Our aim was to tune the biaxial strain in the (0001) plane until the minimum direct gap of InSe (P-6m2) came within 0.040 eV of 1.546 eV. All runs were done in VASP 6.6.1 with r2SCANh. All crystal structures come from an earlier relaxation with r2SCAN+D3(BJ). Only the settings -1.2, 0, +1.2 and +2.4 % were possible for the runs.

The run at 0 % comes out at 1.294 eV. The value is below the target, but from a single run we do not know in which direction to move. A second run at +1.2 % gives 1.044 eV. From a straight line through the last two runs we expect the target at about -1.2 %. The nearest setting is -1.2 %, giving 1.541 eV. So the answer is -1.2 %, where the value is 1.541 eV. Getting there took three runs.